We determine the pressure at which ScRu (CsCl type) has a change in volume per atom of −4.512 %. The tolerance is 0.200 %. Calculations use PBE as implemented in Quantum ESPRESSO 7.5. Calculations are available only at 2, 4, 6 and 8 GPa.

We start at 4 GPa. This gives −2.640 %.

This value is too high. One run does not show the direction, so we try 2 GPa. It gives −1.369 %.

The previous step increased the distance to the target. We therefore try 6 GPa on the other side. The result is −3.811 %.

A straight line through the last two runs reaches the target near 7.1 GPa. The nearest available setting is 8 GPa. It gives −4.936 %.

Settings 6 GPa and 8 GPa are adjacent, and their results enclose the target of −4.512 %. Neither is within the tolerance. The search therefore ends without a match. The nearest result is −4.936 %, obtained with 8 GPa. Interpolation suggests about 7.2 GPa.